Objective: a mean nearest-neighbour distance of 2.905 Å ± 0.001 Å for ZrTe5 (single layer), reached by adjusting the biaxial strain in its plane. Method: PBE, run in GPAW. Only 0, +0.75, +1.5 and +2.25 % are available as settings for the runs.

Starting at 0 %, the result is 2.898 Å. Status: the value is too low. It is known that stretching a crystal usually moves its atoms apart. Setting +0.75 % lies on the side this indicates, and its result is 2.901 Å. Fitting a straight line to the last two results puts the target near +1.75 %. A run at +1.5 %, the nearest available setting, yields 2.905 Å. This is within tolerance of the target, and the search ends.